Matching a target shear modulus within a set of crystals that contain magnesium

The aim of this numerical experiment is to find, among 12 crystals that contain magnesium, one whose shear modulus is 12 GPa within 2 GPa. The shear modulus is calculated with MACE-MPA-0 in MACE 0.3.16, one candidate at a time.

For each candidate, the mean nearest-neighbour distance is already known from previous calculations, as the table shows.

| candidate | structure | mean nearest-neighbour distance (Å) |
|---|---|---|
| MgPd | CsCl type | 2.753 |
| MgZn2CdGe2O8 | Imm2 | 1.968 |
| MgSe | wurtzite | 2.599 |
| Li4Mg2SiGeO8 | Pm | 1.818 |
| MgSnS2 | P4/mmm | 2.787 |
| Mg3ZnSi2O8 | R-3m | 1.800 |
| MgHfO3 | R-3 | 2.051 |
| Mg3CdO4 | P3m1 | 2.010 |
| Sr2MgNb2PbO9 | P-3m1 | 2.165 |
| MgCd3Te4 | P3m1 | 2.859 |
| BaLi2MgAs2O8 | P-3 | 1.874 |
| Mg3Cu4O7 | R3m | 1.972 |

For crystals that contain magnesium, earlier results indicate that a larger mean nearest-neighbour distance mostly comes with a lower shear modulus, so the next candidate is picked accordingly. The search starts with Mg3ZnSi2O8, whose shear modulus is calculated to be 99 GPa. Since the result lies above the target, we turn to a crystal with a larger mean nearest-neighbour distance, namely MgCd3Te4 at 2.859 Å. It gives 12 GPa. This crystal thus meets the target within the tolerance, which concludes the search after two runs.